Which of the 13 crystals that contain scandium reaches a band gap of 0.79 eV, within 0.10 eV? We answer this by calculating candidates one at a time with PBE in FLEUR MaX-R8.1. We did not relax the structures with the same method. They had been relaxed with PBEsol before these calculations. The following table lists the mean atomic mass of each candidate, known before the search.

```
candidate              mean atomic mass (u)
YSc2InN4 (R3m)                           44
KScO2 (R-3m)                             29
Sc2AlInN4 (R-3m)                         36
YSc2In2N5 (Immm)                         48
ScPtBi (half-Heusler)                   150
ScTaO4 (I-4m2)                           48
Ba2ScNbO6 (Fm-3m)                        51
Sc2AlBi3 (P-6m2)                        124
Sc2TaNbAg4 (Pmm2)                        99
ScZrPd4 (F-43m)                          94
ScInSeO2 (P2/m)                          54
Sc2GaN3 (P-6m2)                          34
Sc4AlN5 (I4/m)                           28
```

Within crystals that contain scandium, earlier results link a higher mean atomic mass to a smaller band gap in most cases. This relation shapes the choice of candidates. The search begins with Sc2AlInN4, with a band gap of 1.40 eV. The result is above the target, which points to a crystal with a higher mean atomic mass. Next is ScInSeO2 (54 u), giving 0.00 eV. A linear estimate from the two most recent results gives a mean atomic mass of about 44 u. The nearest remaining crystal is YSc2InN4, with 44 u, and it gives 0.76 eV. This crystal is the one we were looking for, so the search stops here.